The task is to find the biaxial strain in the (110) plane at which the strain normal to the plane of Ba6SiGeO10 (I-42m) reaches 0.717 %, within 0.070 %. Rigid-ion Morse calculations in LAMMPS provide the answer. The setup permits calculations at -1, -0.5, +0.5 and +1 % and at no other settings.

The first run, at -0.5 %, gives 0.380 %.

The current result is too low, and a crystal that is stretched in a plane usually gets thinner across it. The search therefore tries -1 % next and obtains 0.765 %. That result meets the tolerance, and the search ends after two runs.